**Determination of the share of Ga replaced by Al at which GaCuS2 (R-3m) attains a given maximum zone-centre vibration frequency**

At what share of Ga replaced by Al does the maximum zone-centre vibration frequency of GaCuS2 (R-3m) come to 453 cm⁻¹? A result within 3 cm⁻¹ is accepted, and each run is made with PET-OMAD-S in UPET. Only a limited set of settings is available for the calculations, namely 0, 33.3, 66.7 and 100 %.

At 33.3 %, the calculation yields 446 cm⁻¹. As the result lies too low and one run gives no direction, a second calculation is carried out at 100 %. It yields 478 cm⁻¹. The target is seen to lie between the results at 33.3 % and 100 %, so 66.7 %, which lies between them, is tried next. It gives 461 cm⁻¹. Between 33.3 % and 66.7 %, which are neighbours among the available settings, the result passes through 453 cm⁻¹. Neither value is within the tolerance, however. The setting 33.3 % comes closest, giving 446 cm⁻¹. If a straight line is drawn between the two results, the target is met at about 49 %.